Runs with PBE+D3(BJ) in VASP 6.6.1 are used to find the pressure at which the lattice parameter c of PtSn2Se6 (P-3m1) equals 15.9379 Å within 0.0700 Å. Calculations are available only at the following settings: 0, 1.5, 3, 4.5 and 6 GPa.

The first run, at 4.5 GPa, gives 15.6168 Å.
The value so far is too low. Since pressure usually shortens the lattice parameters, the next run moves to 1.5 GPa, which gives 16.2421 Å.
The last two runs, joined by a straight line, point to about 3.0 GPa. The run at 3 GPa, the nearest setting, gives 15.9007 Å.
Here the result meets the tolerance, and the search ends.